We want to find the biaxial strain in the (001) plane at which Zr3Hf3SiC2N3 (Cm) attains a density of 9.201 g/cm³, to within 0.010 g/cm³. This is done with a series of calculations using PET-OMat-S in UPET. A run is possible at each of -0.8, 0, +0.8 and +1.6 %, and these are the only settings we can use.

The search opens with a run at -0.8 %, and the result is 9.389 g/cm³. The result up to this point is too high. It is known that stretching a crystal usually lowers its density, so the setting has to be shifted accordingly, and with 0 % the calculation gives 9.296 g/cm³. Drawing a straight line through the two latest results, we expect the target near +0.82 %. We therefore run at +0.8 %, the closest setting available, and obtain 9.202 g/cm³. With this result inside the tolerance, the search stops, having taken three runs in total.